The lattice parameter a of W2Mo5 (C2/m) should reach 9.454 Å, within 0.003 Å. The pressure needed for this is found by MACE-MPA-0 calculations in MACE 0.3.16. Results can be obtained for 0, 2.5, 5 and 7.5 GPa, but not for intermediate or other settings.

At 0 GPa, the first run yields 9.480 Å. The current value is too high, and pressure usually shortens the lattice parameters. The search therefore moves to 2.5 GPa, which yields 9.456 Å. This is within tolerance of the target, 9.454 Å, and the search ends after two runs.